The question here is at which pressure the minimum optical phonon frequency of MgCdSeS (P3m1) reaches 30.7 cm⁻¹, within 0.8 cm⁻¹. We answer it with PBEsol calculations in VASP 6.6.1. Runs can be done at 0, 1.5, 3 and 6 GPa, but not at any setting in between or beyond.

Our starting point is 0 GPa, which gives 47.7 cm⁻¹. The first run used the setting at one end of the range, and its value came out too high. That leaves only settings on one side, so the next run uses 1.5 GPa. It gives 44.1 cm⁻¹.

A straight line through the last two runs reaches the target at about 7.1 GPa. The nearest available setting is 6 GPa, which gives 30.9 cm⁻¹. This result is close enough, so no further runs are needed.